This search determines the biaxial strain in the (0001) plane that brings the volume per atom of ZnCo3Si5 (P3m1) to 13.528 Å³ (tolerance 0.020 Å³). Each run is a PBE calculation in VASP. Runs are available only at 0, +1.2, +2.4 and +3.6 %.

The first run, at 0 %, gives 13.229 Å³. The current value is too low, and stretching a crystal usually gives it more volume. This points to +2.4 % as the next setting. It gives 13.523 Å³. The search is complete after two runs, since this value is within the tolerance.